## Using the biaxial strain in its plane to reach a target band gap for HfTeS (single layer)

Using PBE in GPAW 26.7.0, we will search for the biaxial strain in its plane at which the band gap of HfTeS (single layer) comes to 0.398 eV, allowing a deviation of 0.010 eV. In this tutorial, the only settings we can run are 0, +0.75, +1.5 and +2.25 %.

To begin, a run at +0.75 % yields 0.256 eV. This value is below the target, and one point alone does not show the direction to move. A second run at 0 % gives 0.179 eV.

Using a straight line through the two latest results, the estimate is about +2.13 %. The closest setting we can use is +2.25 %, and it yields 0.400 eV. That is within the tolerance of the target, so the search is finished.